**Choosing a crystal with a set minimum direct gap from a group of crystals that contain boron**

The task was to find which of 13 crystals that contain boron had a minimum direct gap of 0.83 eV, within 0.20 eV. The minimum direct gap was calculated with LAK in VASP 6.6.1 for one candidate at a time. For the geometry, structures that had previously been relaxed with PBEsol were used.

The following table lists the candidates with their mean atomic mass, which did not need to be calculated.

```
candidate     structure  mean atomic mass (u)
LiBeBO3             P-1                    12
Sc2BN3            P-3m1                    24
AlBAs2              R3m                    47
B2PN                R3m                    17
Sc3BN4               Pm                    25
Al4GaBN6             Cm                    23
LaCo3B4O12          R32                    28
Al3BN4               Pm                    18
Y3ScIn4B4N12       P3m1                    41
Ga2InB2P5         I-4m2                    43
GaB2PN2            P3m1                    25
AlB3P2N2            R3m                    19
SrSnB2O6            R-3                    32
```

The choice was guided by earlier results for crystals that contain boron, in which a higher mean atomic mass was mostly found together with a smaller minimum direct gap. The first candidate was LiBeBO3, with a calculated minimum direct gap of 7.25 eV. The value was too high. The next candidate therefore had a higher mean atomic mass: Ga2InB2P5, with 43 u, which gave 0.96 eV. Since this was close enough to 0.83 eV, this crystal was the one looked for and the search ended after two runs.